# Tuning the volume per atom of Na4MnSN2 (P4/mmm) by pressure

I need the pressure at which Na4MnSN2 (P4/mmm) has a volume per atom of 14.081 Å³, with a tolerance of 0.060 Å³. To find it I ran PBEsol calculations in VASP at several settings. For this check, calculations are possible at 0, 1.5, 3, 4.5 and 6 GPa only, and I cannot add intermediate settings.

At 0 GPa the result is 15.126 Å³. Status: the value is too high. From physics, pressure lowers the volume per atom. I therefore ran 1.5 GPa next, which returned 14.721 Å³. A linear estimate from the last two points puts the target near 3.9 GPa. I ran the closest setting, 4.5 GPa, and got 14.111 Å³. This is close enough to the target of 14.081 Å³, and the search ends after three runs.